**What pressure brings YGe2SbTe5 (P3m1) to the wanted mean nearest-neighbour distance**

The task is to find the pressure at which YGe2SbTe5 (P3m1) has a mean nearest-neighbour distance of 2.9240 Å, to within 0.0030 Å. The mean nearest-neighbour distance is calculated with rev-vdW-DF2 in VASP. Calculations can only be carried out at the following settings: 0, 1, 2 and 4 GPa.

Starting at 0 GPa, we obtain 2.9801 Å. It is known that pressure usually brings the atoms closer together. Since the value so far is too high, this points the search toward 2 GPa, and that setting gives 2.9491 Å. From a straight line through the two latest points, the target should be near 3.6 GPa. At 4 GPa, the nearest possible setting, we get 2.9226 Å. The search is therefore complete after three runs, with the result within the tolerance.

Every calculation mentioned above appears in the table below, listed in the order it was run.

| pressure (GPa) | mean nearest-neighbour distance (Å) |
|---|---|
| 0 | 2.9801 |
| 2 | 2.9491 |
| 4 | 2.9226 |